Finding a crystal with the wanted maximum zone-centre phonon frequency without LO shift among crystals that contain nickel

Which of 12 crystals that contain nickel has a maximum zone-centre phonon frequency without LO shift of 1338.62 cm⁻¹, within 10.00 cm⁻¹? We calculate the maximum zone-centre phonon frequency without LO shift one candidate at a time with MACE-MPA-0 in MACE 0.3.16. Below is the volume per atom of each candidate, as found in earlier calculations.

```
candidate     structure  volume per atom (Å³)
CoNiSn8            C222                 22.95
Co2NiRu2Si10         Cm                 13.80
Ni3Si2Ge           Pmmn                 12.10
Ni3Cu3Sn2         P-6m2                 13.64
NiCu5O8            R-3m                 10.24
NiCO3              R-3c                  9.18
NiPdGe           Pmn2_1                 13.77
Fe3Ni5Pt4          Pmmm                 12.98
CoNiRu2           P-6m2                 12.51
NiAuPdSn           P3m1                 18.96
TiNiGe           P4/nmm                 14.16
Nb3NiSi4             Pm                 14.60
```

Earlier results for crystals that contain nickel show that those with a larger volume per atom mostly have a lower maximum zone-centre phonon frequency without LO shift, which helps choose where to look next.

1. The first candidate is NiPdGe, and its maximum zone-centre phonon frequency without LO shift comes out as 241.29 cm⁻¹.
2. Below the target. NiCu5O8 has a smaller volume per atom, 10.24 Å³, and gives 536.92 cm⁻¹.
3. That is too low, so a crystal with a smaller volume per atom is next: NiCO3, whose volume per atom is 9.18 Å³. It gives 1340.54 cm⁻¹.

This crystal meets the requirement, which finishes the search after three runs.